At which strain along [100] under uniaxial stress does the transverse strain of W2MoSi6 (C2/m) reach -0.15 %, within 0.03 %? PET-OMat-S calculations in UPET answer this. The set of possible settings consists of -1.5, -0.75, +0.75 and +1.5 % and nothing in between.

We begin with -1.5 %. The result is 0.32 %.

The current result is too high. We use the fact that a crystal that is stretched in one direction usually shrinks across it and choose +0.75 % as the next setting. This run gives -0.14 %.

We accept this result, since it falls within the tolerance around the target -0.15 %. The search ends after two runs.